I look for a band gap of 1.048 eV, within 0.040 eV, among 10 sheets that contain zirconium. The calculations are done with rev-vdW-DF2 in VASP, one crystal at a time. The table below lists the mean nearest-neighbour distance of every candidate, taken from earlier calculations.

```
candidate,form,mean nearest-neighbour distance (Å)
Zr2HfTiSe8,2 layers,2.63
ZrHf2Se6,single layer,2.67
ZrPtSe2S2,2 layers,2.48
ZrHfS4,single layer,2.55
ZrSiTe,2 layers,2.78
ZrS2,2 layers,2.57
Zr4Te5Se3,2 layers,2.78
ZrSnSe4,single layer,2.71
ZrHfSe4,single layer,2.68
ZrMoTe2Se2,2 layers,2.67
```

Earlier results tell me that, for sheets that contain zirconium, the band gap mostly goes down when the mean nearest-neighbour distance goes up. This guides which candidate I try next.

Starting with ZrHfSe4, I get 0.456 eV. The result is too low. The next candidate should have a smaller mean nearest-neighbour distance, so I take ZrHfS4, with 2.55 Å, and obtain 1.101 eV. From a linear estimate based on the last two results, the target should lie near a mean nearest-neighbour distance of 2.56 Å. The closest remaining candidate is ZrS2 (2.57 Å). It gives 1.026 eV. This is close enough to the target of 1.048 eV, so I stop here with this crystal after three runs.